# Screening crystals of space group Amm2 that contain silicon by density

This search looks for a density of 5.95 g/cm³, within 0.30 g/cm³, among 12 crystals of space group Amm2 that contain silicon, calculating one candidate at a time with PET-OMAD-S in UPET 0.3.1. For guidance, the mean atomic mass of each candidate is given here.

| candidate | mean atomic mass (u) |
|---|---|
| V2Ru3MoSi3 | 65.03 |
| Si7Sn | 39.41 |
| Zr5HfTi4Si6 | 62.16 |
| ZrWSi2Ge2 | 79.42 |
| Nb2Ru3MoSi3 | 74.36 |
| WMoSi3Ge | 72.78 |
| Si15Ge | 30.87 |
| Ti2AlSi3 | 34.50 |
| Si7C | 26.08 |
| Ta2Ru3MoSi3 | 93.92 |
| V2Si3Ge | 43.13 |
| Si5Ge3 | 44.79 |

Within crystals of space group Amm2 that contain silicon, earlier results indicate that the density is mostly higher where the mean atomic mass is higher. This guides which candidate comes next.

The search starts with Nb2Ru3MoSi3, which gives 8.69 g/cm³. Above the target. Next is Zr5HfTi4Si6, whose mean atomic mass is lower at 62.16 u, giving 6.06 g/cm³. This crystal is the one sought, and the search ends.